Which of these 14 copper vacancies comes to a defect formation energy of 0.71 eV within 0.06 eV? Candidates are taken one at a time, with PET-OMAD-S calculations in UPET. For each candidate, the outward shift of the neighbours from previous calculations is listed below.

| candidate | crystal structure | defect | mean outward shift of neighbours (Å) |
|---|---|---|---|
| LaCuAuGe2 | I-4m2 | Cu vacancy, cell of 24 atoms | -0.04 |
| KCu4Se3 | P4/mmm | Cu vacancy, cell of 31 atoms | -0.06 |
| SrCu2Sb2 | P4/nmm | Cu vacancy (5-fold site), cell of 29 atoms | -0.09 |
| YAl8Cu4 | I4/mmm | Cu vacancy, cell of 25 atoms | -0.04 |
| CuPt | R-3m | Cu vacancy, cell of 31 atoms | -0.02 |
| CdCu3S4 | P3m1 | Cu vacancy (site 2 of 3), cell of 31 atoms | 0.15 |
| SrCu2Ge2 | I4/mmm | Cu vacancy, cell of 24 atoms | -0.04 |
| Al6Cu2Ru | P-3m1 | Cu vacancy, cell of 35 atoms | -0.07 |
| CuPd3 | I4/mmm | Cu vacancy, cell of 31 atoms | -0.02 |
| Ga2Cu | P4/mmm | Cu vacancy, cell of 23 atoms | -0.06 |
| TlCu2Te2 | I4/mmm | Cu vacancy, cell of 24 atoms | -0.05 |
| ZrCu5 | F-43m | Cu vacancy (16-fold site), cell of 23 atoms | 0.01 |
| Al4CuRu | P4/mmm | Cu vacancy, cell of 23 atoms | -0.05 |
| Al2Cu | CdI2 type | Cu vacancy, cell of 26 atoms | -0.01 |

For copper vacancies, earlier data show a higher defect formation energy mostly accompanying a larger outward shift of the neighbours. That trend informs which candidate comes next.

The calculation for the Cu vacancy in TlCu2Te2, the first candidate, gives 0.54 eV. As the result is below the target, the next candidate should have a larger outward shift of the neighbours. The Cu vacancy in LaCuAuGe2, at -0.04 Å, comes out at 0.37 eV. The Cu vacancy in LaCuAuGe2 went the wrong way, contrary to the rule of thumb. Clearly outward shift of the neighbours does not settle the matter on its own, and we carry on. As the result is below the target, the next candidate should have a larger outward shift of the neighbours. The Cu vacancy in Al2Cu, at -0.01 Å, comes out at 0.68 eV. This crystal is the one sought, and the search ends.